Which of 10 crystals that contain cobalt has a Sommerfeld coefficient of 12.507 mJ/(K²·mol of atoms), within 0.300 mJ/(K²·mol of atoms)? The Sommerfeld coefficient is calculated for one candidate at a time, with PBEsol+DMFT in w2dynamics. The crystal structures were relaxed beforehand with a different method, r2SCAN. DMFT describes the paramagnet at 600 K. Earlier calculations give the quasiparticle mass enhancement of each candidate. The table lists them.

| candidate | structure | mass enhancement |
|---|---|---|
| TiCoSi | P-62m | 1.29 |
| AlCo5Si4 | P4/mmm | 1.49 |
| Al5Co2NiIr2 | P2/m | 1.34 |
| Co6NiRu | Pmm2 | 2.06 |
| ZrTaCo4Si4 | Cmmm | 1.22 |
| NbCo6Mo | P4/mmm | 1.70 |
| CoGe | P2_13 | 1.37 |
| CoCu3 | Cu3Au type | 5.26 |
| CoSi | P2_13 | 1.28 |
| Ga2Co3Sn2 | Immm | 1.53 |

We choose by quasiparticle mass enhancement. For crystals that contain cobalt, a larger quasiparticle mass enhancement has mostly gone with a larger Sommerfeld coefficient. The first candidate is CoGe. Its Sommerfeld coefficient comes out as 0.816 mJ/(K²·mol of atoms). Too low. Next is Co6NiRu, whose quasiparticle mass enhancement is larger (2.06). The result is 12.555 mJ/(K²·mol of atoms). This is the crystal we were looking for.